Matching a required defect formation energy within a set of aluminium vacancies

Which of 10 aluminium vacancies has a defect formation energy of 7.0 eV, within 0.2 eV? This was determined by calculating the defect formation energy of one candidate at a time in VASP with PBE.

The following table lists the previously calculated outward shift of the neighbours of each candidate.

```
candidate   crystal structure                                                                  defect  mean outward shift of neighbours (Å)
LiAlAg2               Heusler                                            Al vacancy, cell of 31 atoms                                -0.037
Sc4Al2CuIr               R-3m  Al vacancy, +0.5% biaxial strain in the (0001) plane, cell of 31 atoms                                -0.110
Al2Ga3InN6               P3m1                              Al vacancy (site 1 of 2), cell of 35 atoms                                 0.326
Al12CoRu                 Amm2                    Al vacancy (next to 9 Al and 2 Ru), cell of 27 atoms                                -0.056
TaNbAl6                  C2/m              Al vacancy (next to 8 Al, 3 Nb and 1 Ta), cell of 23 atoms                                -0.054
ZnAl6                    R-3m                              Al vacancy (site 1 of 3), cell of 27 atoms                                -0.036
HfNbAlC                 P-3m1                                            Al vacancy, cell of 31 atoms                                -0.009
Al2InBP4                 P3m1                              Al vacancy (site 2 of 2), cell of 31 atoms                                -0.065
Zr2AlN               P6_3/mmc                                            Al vacancy, cell of 31 atoms                                -0.015
TiAl3Ni2                P-3m1                    Al vacancy (next to 6 Al and 6 Ni), cell of 23 atoms                                -0.014
```

For aluminium vacancies, earlier results show that a larger outward shift of the neighbours mostly goes with a higher defect formation energy. This was used to guide the choice.

The first candidate is the Al vacancy in TaNbAl6, for which a defect formation energy of 2.7 eV is obtained. This is too low, so a crystal with a larger outward shift of the neighbours is taken next: the Al vacancy in HfNbAlC, with an outward shift of the neighbours of -0.009 Å. It gives 3.1 eV. As the result is below the target, the Al vacancy in Al2Ga3InN6 was chosen next for its larger outward shift of the neighbours (0.326 Å). This gives 8.3 eV. No crystal meeting the criterion was identified in three runs. The required outward shift of the neighbours is estimated to lie between -0.009 Å and 0.326 Å, judging from the results obtained and the rule followed in the search. None of the candidates not yet computed has a value in that range. The best result was recorded for the Al vacancy in Al2Ga3InN6: 8.3 eV.